Which pressure puts the lattice parameter a of GaIn4Sb4As (R-3m) at 4.1255 Å, within 0.0020 Å? Calculations with r2SCAN in VASP settle it. Runs are only available at 0, 0.5, 1 and 2 GPa.

First run at 0 GPa, result 4.1689 Å. So far the result is too high. Because pressure usually shortens the lattice parameters, the setting moves to 1 GPa, which gives 4.1477 Å. Drawing a straight line through the last two results gives about 2.05 GPa. At 2 GPa, the closest setting, the result is 4.1267 Å. Close enough to 4.1255 Å, so that ends the search after three runs.